Search for a chosen band gap among crystals of space group C2

Calculations with LDA in GPAW search 11 crystals of space group C2 for a band gap of 3.58 eV, within 0.20 eV. One candidate is calculated at a time. Structure relaxation was done earlier, with r2SCAN. The mean atomic mass is already available for each candidate. It is shown in the table.

| candidate | mean atomic mass (u) |
|---|---|
| Ga3AsP2O12 | 29.9 |
| Y3Ta2Al3O14 | 42.4 |
| LaYSi2O7 | 36.0 |
| ZrHfN2 | 74.4 |
| Cu2HgSnTe4 | 119.6 |
| Sn4TeSeS6 | 72.8 |
| Cd2HgTeSeS | 110.7 |
| Sc2In2Sb3F3 | 74.2 |
| TiSi2O6 | 22.2 |
| La2TaNbO8 | 56.6 |
| Y2Sc4AlIn3N10 | 43.5 |

Earlier results for crystals of space group C2 suggest a rule. A higher mean atomic mass mostly comes with a smaller band gap. Candidates were chosen with this in mind.

The search starts with Ga3AsP2O12. The result is 3.81 eV. This lies above the target. A higher mean atomic mass is needed. LaYSi2O7 has 36.0 u and gives 4.58 eV. Contrary to the rule of thumb, LaYSi2O7 gives a result further from the target. The mean atomic mass does not account for everything. The search continues. To lower the result, a candidate with a higher mean atomic mass was selected: La2TaNbO8, with 56.6 u. It gives 3.70 eV. This is the crystal that was looked for. No further crystals were checked.